At which biaxial strain in its plane does the electron affinity of ZrSe3 (single layer) reach 5.010 eV, within 0.008 eV? Calculations with PBEsol in VASP are used to find out. No setting other than -0.8, 0, +0.8 and +1.6 % is available for a run.

A first calculation at +1.6 % yields 4.915 eV. A value too low at the extreme setting leaves settings on one side only. Of these, 0 % comes next. Its result is 5.009 eV. The search ends here, after two runs. The result is within the tolerance.